The question is at which biaxial strain in the (100) plane the minimum direct gap of ZrHfPb2O6 (P4mm) reaches 2.64 eV, within 0.01 eV. We answer it with PBE calculations in CP2K 2026.2. Before these calculations, the structures had been relaxed with PBEsol. The available runs are at -1, 0, +1 and +2 % only.

The first run, at +2 %, gives 2.68 eV. The first run used an end of the available range and gave a value above the target. Only settings on one side remain, so 0 % is run next. It gives 2.60 eV. A linear estimate through the last two runs points to about +1.0 %. We run the nearest setting, +1 %, and obtain 2.64 eV. That is within the tolerance, so the search stops here.